Goal: a Fermi velocity of 3.536 ×10⁵ m/s (tolerance 0.200 ×10⁵ m/s) among 16 crystals of three elements. Method: vdW-DF-cx in SIESTA, one candidate per run. Structural relaxation was done separately, with PBEsol, before these runs.

Known mean atomic mass of the candidates:

```
candidate          mean atomic mass (u)
GaAuMo2 (P4/mmm)                  114.6
Fe2NiPt (R-3m)                     91.4
VCrSe2 (P-3m1)                     65.2
ZrVSi2 (Pmmm)                      49.6
HfWN2 (P-6m2)                      97.6
VMoC2 (R-3m)                       42.7
Co2NiCu (Imm2)                     60.0
Ti2SeS (P-6m2)                     51.7
Zn2NiPt (Pmmm)                     96.1
ZrNbSi2 (Pmmm)                     60.1
TlAgSe2 (R-3m)                    117.5
HfTiC (R3m)                        79.5
LuPtSn2 (P4/mmm)                  151.9
HfTaC2 (R-3m)                      95.9
LuCd2Pt (P4/mmm)                  148.7
ZnCo2Ge (Heusler)                  64.0
```

Among crystals of three elements, earlier results indicate that a higher mean atomic mass usually comes with a higher Fermi velocity. This tells me which candidate to try.

1. I started with TlAgSe2 and obtained 5.463 ×10⁵ m/s.
2. Since the value exceeds the target, I took HfTiC, whose mean atomic mass is lower at 79.5 u. The result was 3.284 ×10⁵ m/s.
3. Linear estimate: mean atomic mass of about 83.9 u. Nearest remaining candidate: Fe2NiPt, 91.4 u. Result: 3.527 ×10⁵ m/s.

With this result inside the tolerance, I have found the crystal, after three runs.